Target: a minimum direct gap of 2.9 eV, within 0.2 eV. Candidates: 12 crystals with the rock-salt structure. Method: HSE03 in VASP, one candidate at a time. Structure relaxation was done with PBEsol prior to the calculations listed here. Each candidate's mean atomic mass is already known. It is listed below.

| candidate | mean atomic mass (u) |
|---|---|
| LiH | 4 |
| NaBr | 51 |
| SrO | 52 |
| SrS | 60 |
| GaN | 42 |
| SrSe | 83 |
| SrTe | 108 |
| MgSe | 52 |
| YN | 51 |
| PbS | 120 |
| LiCl | 21 |
| GeTe | 100 |

In earlier results for crystals with the rock-salt structure, the mean atomic mass and the minimum direct gap mostly move in opposite directions. A higher mean atomic mass points to a smaller minimum direct gap. This guides the search.

The search begins with SrS, which gives 3.7 eV. The result is above the target. Next is SrSe, whose mean atomic mass is higher, at 83 u. It gives 3.5 eV. Above the target, so we move to a higher mean atomic mass. SrTe has 108 u and gives 3.0 eV. This is the crystal the search looked for.